For W (bcc), the strain along [001] under uniaxial stress is sought at which the mean nearest-neighbour distance equals 2.7214 Å, within 0.0005 Å. Calculations with PBEsol, carried out in the unnamed plane-wave code, provide the answer. Calculations can be performed only at the following settings: -3, -2, -1 and 0 %.

The initial run is made at 0 %. It gives 2.7317 Å.
The next run uses −2 % and gives 2.7248 Å. This setting was chosen because the value so far was too high, and stretching a crystal usually moves its atoms apart.
A straight line through the last two runs reaches the target at about −3.0 %. The nearest available setting is −3 %, which gives 2.7212 Å.
The result is thus close enough to the target, and the search is complete after three runs.

All runs discussed in this entry are summarised in the table below, in chronological order.

```
strain (%)  mean nearest-neighbour distance (Å)
0                                        2.7317
−2                                       2.7248
−3                                       2.7212
```